Locating the thickness of a film with (100) faces that yields a desired electron affinity for SiO2 (rutile)

For SiO2 (rutile), we vary the thickness of a film with (100) faces until the electron affinity matches 3.632 eV to within 0.010 eV, calculated with r2SCAN in VASP 6.6.1. These calculations start from structures relaxed with PBE. No setting other than 6.3, 10.6, 14.8 and 19 Å can be sampled.

The search begins at 14.8 Å, with a result of 3.667 eV. This is too high, and one run does not show which direction lowers it. A second run at 10.6 Å gives 3.724 eV. The last step went the wrong way, so 19 Å, on the other side, is next. It gives 3.625 eV. No further adjustment is required, as this result meets the tolerance.